For ZrNb3CN3 (Pm), the question is which biaxial strain in the (001) plane brings the strain normal to the plane to 2.2 %, within 0.3 %. Runs with CHGNet 0.3.0 in the chgnet package settle it. Only a discrete set of settings can be examined here, namely -2.4, -1.2, +1.2 and +2.4 %.

We begin at -1.2 % and obtain 1.3 %.

The value so far is too low. Since a crystal that is stretched in a plane usually gets thinner across it, the next setting lies on the side that corrects this, and it is -2.4 %. It gives 2.8 %. Neither -2.4 % nor -1.2 % gives a result within the tolerance, although the target of 2.2 % lies between them and they are neighbours among the available settings. Of the two, -2.4 % is closer, at 2.8 %. Drawing a straight line between the two results, one reaches the target at about -1.9 %.